A search over crystals that contain germanium for a chosen band gap

In this exercise we look among 10 crystals that contain germanium for one with a band gap of 2.526 eV, within 0.100 eV. The band gap is calculated for one candidate at a time with LDA in SIESTA. All calculations start from structures that were relaxed with PBEsol in a previous step.

The following table shows the known mean atomic mass of all candidates.

| candidate | mean atomic mass (u) |
|---|---|
| SiGeO4 (Imm2) | 27.5 |
| Ge3C (P6_3mc) | 57.5 |
| Ir8Si7Ge (Cm) | 112.9 |
| Ga2SiGeO7 (Cm) | 32.0 |
| Si3Ge3N8 (R-3m) | 29.6 |
| Ti2GePbO6 (P4/mmm) | 47.2 |
| Ti4Ni4Si3Ge (Pm) | 48.6 |
| HfSi4Ge2C3 (I-4m2) | 47.2 |
| ZnGeN2 (P2_1/c) | 41.5 |
| Ru4SiGe (P-6m2) | 84.2 |

The choice of candidates is guided by earlier results for crystals that contain germanium, in which a higher mean atomic mass mostly comes with a smaller band gap. As a first candidate we take Ti2GePbO6, which gives 1.767 eV. Because the value is below the target, we look for a lower mean atomic mass and take Si3Ge3N8 (29.6 u). Its result is 2.490 eV. So Si3Ge3N8 is the crystal we were looking for, with a value of 2.490 eV, found after two runs.